I searched for the biaxial strain in the (010) plane at which the calculated in-plane stress of Ga2B3N5 (Cm) equals 10.37 GPa within 1.00 GPa. All runs used HSE06 in VASP. Only a fixed set of settings could be run, namely -1.5, -0.75, +0.75 and +1.5 %.

A first run at +0.75 % resulted in 5.36 GPa. The last result was too low, and because more stretching needs more tensile stress, the following run used +1.5 %. It returned 10.53 GPa. With this value inside the tolerance, I ended the search, having made two runs. An interpolation between the runs places the exact value of 10.37 GPa at about +1.477 %.